### Finding the share of Au replaced by Pt that sets the lattice parameter a of AgAu4 (P-1)

This search looks for the share of Au replaced by Pt at which the lattice parameter a of AgAu4 (P-1) comes to 2.84 Å, within 0.01 Å. Each run uses PBEsol in VASP. Only the values 0, 25, 62.5, 75 and 100 % can be sampled in the calculations.

At 100 %, the first run gives 2.76 Å. Run one used the outermost setting, and the value came out too low. The remaining settings are all on one side. The search moved to 75 %. This run gave 2.79 Å. From a straight line through the last two points, the target lies at about 33 %. The run at 25 % gives 2.85 Å. The result is within the tolerance, so the search stops. In total we made three runs.